I want the volume per atom of LaYTi2O6 (P4/mmm) to come to 11.64 Å³, within 0.02 Å³, and I search for the pressure that achieves this with MACE-MPA-0 calculations in MACE. You can choose among 0, 3, 6 and 9 GPa, since these are the settings at which runs can be done.

My first run, at 0 GPa, gives 12.12 Å³. With the value too high, I look at what we know: pressure lowers the volume per atom. This points me to 3 GPa, and that run gives 11.95 Å³. The linear estimate from the last two runs is about 8.5 GPa. I use 9 GPa, the nearest available setting, which gives 11.65 Å³. This meets the target of 11.64 Å³ within the tolerance, and the search stops.